# KI (rock salt): finding the share of I replaced by H that gives the wanted maximum zone-centre vibration frequency

At which share of I replaced by H does the maximum zone-centre vibration frequency of KI (rock salt) reach 459.6 cm⁻¹, within 30.0 cm⁻¹? I answered this with PET-OMAD-S calculations in UPET 0.3.1. The only settings available for runs are 0, 25, 75 and 100 %.

I started at 100 %, which gives 756.3 cm⁻¹. Since the starting setting was already an extreme one and the result was too high, I could only move in one direction. The next run, with 25 %, gives 212.7 cm⁻¹. Drawing a straight line through the last two results puts the target near 59 %. So next is 75 %, giving 464.3 cm⁻¹. This meets the target of 459.6 cm⁻¹ within the tolerance, and I stopped after three runs.